The biaxial strain in the (001) plane at which VFeP2S6 (C2) reaches the wanted mean nearest-neighbour distance

The question was which biaxial strain in the (001) plane brings the mean nearest-neighbour distance of VFeP2S6 (C2) to 2.1557 Å, give or take 0.0010 Å. I answered it with rVV10 runs in the unnamed code. We can only run it at -1, 0, +1 and +2 %.

I started at 0 %. That gave 2.1415 Å. The value is too low. From physics, stretching a crystal usually moves its atoms apart. So the next run uses +2 %. The result is 2.1559 Å. This lies within the tolerance of the target. The search took two runs.